Which of these 13 crystals that contain tungsten has a formation energy of -0.4356 eV/atom, within 0.1000 eV/atom? We calculate the formation energy for one candidate at a time, using PBEsol in VASP.

Before we start, it helps to look at the volume per atom of each candidate. These values come from earlier calculations:

| candidate | structure | volume per atom (Å³) |
|---|---|---|
| WMoN2 | P4/mmm | 9.971 |
| W3SiO8 | Immm | 10.159 |
| TiRu5W4 | P4/mmm | 14.480 |
| TaWMo2Si8 | Cmm2 | 13.584 |
| Ba2MgWO6 | Fm-3m | 13.147 |
| CrW2 | P-3m1 | 14.672 |
| Ta3Ru2W | P4/mmm | 15.859 |
| Al10CoW | R-3 | 14.813 |
| Ti3Ru7W3 | R3m | 14.772 |
| FeWMoB2 | Cmmm | 10.253 |
| ZrWO4 | P4/mmm | 10.282 |
| ZrHfW2N4O4 | P1 | 10.802 |
| WGe2 | I4/mmm | 14.932 |

To choose well, we use what earlier results show for crystals that contain tungsten, namely that a larger volume per atom mostly comes with a higher formation energy.

1. First we calculate Ti3Ru7W3 and get a formation energy of 0.0183 eV/atom.
2. Since the result is too high, the next candidate should have a smaller volume per atom. We take TiRu5W4 (14.480 Å³) and get -0.0418 eV/atom.
3. Too high. So we look for a smaller volume per atom and choose TaWMo2Si8, at 13.584 Å³. Its result is -0.5314 eV/atom.

That is the crystal we wanted. The search ends here.